# Determination of the share of Se replaced by S required for a target lattice parameter a in Cu2HgSnSe4 (I-42m)

Calculations at the r2SCAN level with VASP were used to find the share of Se replaced by S for which the lattice parameter a of Cu2HgSnSe4 (I-42m) equals 5.5865 Å to within 0.0100 Å. Runs can be performed only at the settings 0, 25, 50, 75 and 100 %, and no intermediate values are accessible.

The first calculation, performed at 50 %, yielded 5.7231 Å. The value was too high. To establish the direction of the change, a further run was carried out at 25 %, which gave 5.7954 Å. The target is reached at about 97 % according to a straight line through the last two results. At 100 %, the closest available setting, 5.5893 Å was found. This result agrees with the target within the tolerance, so that no further runs were required.